For Ag4TeSe5 (I4/m) we search for the share of Se replaced by S that gives an extinction coefficient at 589 nm of 3.4 within 0.1. Each run is a BEEF-vdW calculation in VASP 6.6.1. The atomic positions and cell shapes used here were obtained earlier with r2SCAN. Calculations can be done at 0, 40, 60, 80 and 100 %, and at no other setting.

Our first setting is 80 %. It gives 2.0. That is too low, and a single run does not tell us which way to go, so we make a second run at 40 %. It gives 2.7. Drawing a straight line through the last two points puts the target near 0 %. So we go to 0 %, which gives 3.4. The result lies within the tolerance, and we stop the search at this point.